## Finding a crystal with a wanted electron affinity among films with (010) faces

Among 9 films with (010) faces, we want one with an electron affinity of 1.0 eV, accepting a deviation of up to 0.1 eV. The candidates are run one by one with HSE06 in VASP. For each candidate, the band gap is known from previous calculations, as listed below.

| candidate | crystal structure | film | band gap (eV) |
|---|---|---|---|
| SrW2O6(010) | C2/m | 17.6 Å | 2.6 |
| InAlN2(010) | Pna2_1 | 6.6 Å | 2.4 |
| Ga2O3(010) | Pbcn | 10.0 Å | 2.7 |
| CaAl2O4(010) | P2_1/m | 7.5 Å | 5.3 |
| CdGeN2(010) | Pna2_1 | 13.7 Å | 2.2 |
| GaHO2(010) | Pnma | 7.4 Å | 4.4 |
| Li2O(010) | Pnma | 6.2 Å | 3.8 |
| Mg2CdSe3(010) | Cc | 19.0 Å | 3.0 |
| Mg2CdSeS2(010) | Cmc2_1 | 10.7 Å | 3.4 |

Among films with (010) faces, a larger band gap has mostly gone together with a smaller electron affinity in earlier results. That trend helps decide which candidate to try next. The first candidate is Mg2CdSe3(010), and its electron affinity comes out as 3.7 eV. The target lies lower, so we went to a crystal with a larger band gap: CaAl2O4(010), at 5.3 eV, which gives 1.1 eV. This is within the tolerance, so this crystal is the one sought.